Among 10 crystals of space group Imm2, one with a density of states near the Fermi level of 0.096 states/eV per atom (tolerance 0.020 states/eV per atom) is sought. The density of states near the Fermi level is calculated candidate by candidate using PBEsol in SIESTA.

Earlier calculations give the following volume per atom for the candidates:

```
candidate	volume per atom (Å³)
Ge9Pb	25.06
Hf2CoPt2Si4	16.64
SrTiGa2Pt2	19.17
BaZn2Si2	19.91
Si3Ge4Sn2C	21.64
AlCuAg	14.21
Hf2CoPd2Si4	16.48
Hf2CoNi2Si4	15.01
GeSn8C	29.72
WMo3N2	11.97
```

Among crystals of space group Imm2, a larger volume per atom has mostly gone with a lower density of states near the Fermi level in earlier results. The search uses this to pick the next candidate.

The first calculation, for AlCuAg, gives a density of states near the Fermi level of 0.220 states/eV per atom.

This is too high, so a crystal with a larger volume per atom is tried next: Hf2CoPt2Si4, whose volume per atom is 16.64 Å³. It gives 0.515 states/eV per atom.

The result for Hf2CoPt2Si4 moved away from the target, against the rule of thumb, so the volume per atom is not all that counts. As the result is too high, the search moves to a larger volume per atom, choosing Ge9Pb (25.06 Å³). This gives 0.066 states/eV per atom.

Too low, so Si3Ge4Sn2C is chosen next for its smaller volume per atom of 21.64 Å³. Its result is 0.102 states/eV per atom.

This is the crystal that matches 0.096 states/eV per atom, so the search finishes here.